This section follows a search for the biaxial strain in the (0001) plane that gives Si5PbN8 (R-3m) a minimum direct gap of 1.56 eV, within 0.05 eV, the minimum direct gap being calculated with GFN1-xTB in tblite. Runs are possible at no settings other than 0, +1.5, +3 and +4.5 %, so the question can be answered only to within the spacing of this set.

The first run, at 0 %, gives 1.90 eV. The search began at an end of the available settings, where the result proved too high. With every remaining option on the opposite side, the natural next step was +1.5 %, and it produced 1.58 eV. The value is within the tolerance, so the search stops at this point.